This section finds the pressure giving ScAlN2 (R3m) a mean nearest-neighbour distance of 1.912 Å, within 0.002 Å, using LDA calculations in Quantum ESPRESSO. No runs are provided outside the set 0, 4, 8 and 16 GPa.

The search starts at 4 GPa, which gives 1.919 Å. Value so far: too high. Physically, pressure usually brings the atoms closer together. The search therefore moves to 16 GPa, with the result 1.885 Å. From the last two points, a straight line predicts the target at about 6.5 GPa. Running at 8 GPa, the nearest available value, gives 1.907 Å. No setting reaches the target. 4 GPa and 8 GPa are neighbouring settings whose results bracket 1.912 Å, but neither lies within the tolerance. The closest is 8 GPa, with 1.907 Å. Linear interpolation between the two results reaches 1.912 Å at about 6.3 GPa.

Table of runs, in the order performed:

```
pressure (GPa)	mean nearest-neighbour distance (Å)
4	1.919
16	1.885
8	1.907
```